## Searching point defects in crystals that contain oxygen for a target substitution energy

I look for a substitution energy of 6.9 eV, within 0.3 eV, among 12 point defects in crystals that contain oxygen. Each candidate is calculated separately with optPBE-vdW in VASP. Known changes in volume per atom of the candidates, from earlier calculations:

| candidate | crystal structure | defect | change in volume (%) |
|---|---|---|---|
| MgO | rock salt | Ni-doped, cell of 54 atoms | −0.1 |
| CaWO4 | I4_1/a | Mo-doped, cell of 24 atoms | −0.2 |
| Li3PO4 | Pmn2_1 | Br-doped, cell of 32 atoms | 8.2 |
| ZnO | wurtzite | Rh-doped, cell of 36 atoms | 1.2 |
| BaFeO3 | P6_3/mmc | Co-doped, cell of 30 atoms | 0.0 |
| SnO2 | P4_2/mnm | Y-doped, cell of 24 atoms | 3.4 |
| ScVO4 | I4_1/a | In-doped, cell of 24 atoms | 5.6 |
| La2BiO2 | I4/mmm | N-doped, cell of 25 atoms | 1.9 |
| AlAgO2 | Pna2_1 | P-doped, cell of 32 atoms | 3.8 |
| GeO2 | Pbcn | Se-doped, cell of 24 atoms | 9.2 |
| WO3 | P4/ncc | Te-doped, cell of 32 atoms | −1.3 |
| InGaZnO4 | R3m | Cr-doped, cell of 28 atoms | −2.5 |

For point defects in crystals that contain oxygen, I know from earlier results that the substitution energy is mostly higher when the change in volume per atom is larger. I pick candidates accordingly.

Te-doped WO3 comes first. It gives 6.3 eV. Below target. The next choice is Mo-doped CaWO4, with a larger change in volume per atom of −0.2 %, giving 0.5 eV. Against expectation, Mo-doped CaWO4 ends up further from the target. Other things besides the change in volume per atom matter. I carry on. Since the value is too low, we try In-doped ScVO4, whose change in volume per atom is larger at 5.6 %. The result is 7.1 eV. So this is the one, and I stop here.